### Finding the biaxial strain in the (001) plane that gives LaIrSi3 (I4mm) the wanted mean nearest-neighbour distance

Using LDA in VASP, I search for the biaxial strain in the (001) plane at which the mean nearest-neighbour distance of LaIrSi3 (I4mm) equals 2.4895 Å, within 0.0010 Å. For this question, I am limited to -3, -2, -1 and 0 %.

My first run is at 0 %. The result is 2.5162 Å. My result is too high at this point. Since stretching a crystal usually moves its atoms apart, the next setting should be -1 %. It gives 2.5080 Å. A linear estimate based on the last two runs gives about -3.3 %. Since -3 % is the nearest setting available, I run it and find 2.4897 Å. That meets the tolerance, and the search is complete.